For ZrHf2O6 (P-3m1), runs with PBE+rVV10L in VASP were used to locate the pressure that gives a band gap of 3.61 eV ± 0.01 eV. The geometries used here were obtained from an earlier relaxation with PBEsol. Results exist for the settings 0, 2.5, 5 and 10 GPa only. Intermediate settings were not computed.

Starting at 10 GPa, the value obtained is 3.68 eV.

A value that is too high at the outermost setting leaves only one direction open. This was the outcome of the first run, and the search continued with 5 GPa, which gave 3.64 eV.

The last step moved in the right direction but not far enough. The next run, at 0 GPa, gives 3.59 eV.

From the last two points, a linear estimate puts the target at roughly 2.0 GPa. The nearest setting is 2.5 GPa, where the result is 3.61 eV.

This is within the tolerance, and the search ends here.